The aim is to find the thickness of a film with (100) faces at which the ionisation energy of YClO (P4/nmm) reaches 6.715 eV, to within 0.060 eV. Calculations with PBE in GPAW 26.7.0 are used for this. No settings other than 3.9, 5.9, 7.8 and 9.8 Å are available for calculation.

First run: 7.219 eV at 3.9 Å.

The first run used a setting at one end of the available range, and its value was too high. Only settings on one side therefore remain, and the next is 5.9 Å, which gives 6.678 eV.

That is close enough to 6.715 eV, and the search finishes here.